The task: find the strain along [11-20] under uniaxial stress that gives Al3GaO6 (R-3) a minimum direct gap of 4.457 eV, within 0.007 eV. We calculate with PBEsol in CP2K. PBE provides the relaxed structures. The calculations here start from them. The runs exist for -1, 0, +1 and +2 %, and for no other settings.

We start at +2 %. The result is 4.276 eV. With the first run placed at the extreme end of the range and its result too low, the search could only move in one direction. 0 % was therefore tried next, giving 4.443 eV. The direction is right, the step too short. At −1 % the result is 4.461 eV. This is close enough. We end the search here.